**Searching crystals of space group P4mm for a target Debye temperature**

The aim is to find, among 13 crystals of space group P4mm, a crystal whose Debye temperature comes to 428.51 K within 8.00 K. The Debye temperature of one candidate at a time is calculated with PET-OMat-S in UPET.

The table below gives the mean atomic mass of each candidate, which was already known before the search began.

```
candidate   mean atomic mass (u)
MnAlNiPd                    61.8
Ti2CuRu                     65.1
Al3FeNi3Ag                  52.6
MnZnAlCu                    52.7
MnFeCo3Pt3                 109.1
MnFeNiPt                    91.1
AlGaNiPd                    65.5
TiTaNb2N4                   58.8
TiNbCr2N2                   45.5
Ti5Al10Mo                   37.8
FeCoNi2                     58.0
MnFe6CoPt2                  83.9
HfCrW2N2                   104.4
```

The choice of candidates followed a trend seen in earlier results for crystals of space group P4mm, where a higher mean atomic mass mostly comes with a lower Debye temperature.

Calculating Ti5Al10Mo first yields a Debye temperature of 548.07 K.

To bring the value down, the search turns to AlGaNiPd, which has a higher mean atomic mass of 65.5 u. Its result is 332.96 K.

From a straight line through the previous two points, the target should correspond to a mean atomic mass of about 53.2 u. The candidate nearest to this is MnZnAlCu, with 52.7 u, which gives 410.55 K.

Drawing a straight line through the two most recent results places the target near a mean atomic mass of 49.7 u. The nearest remaining candidate is Al3FeNi3Ag (52.6 u), which yields 428.55 K.

With this the search ended, since this crystal meets the target of 428.51 K, after four runs in total.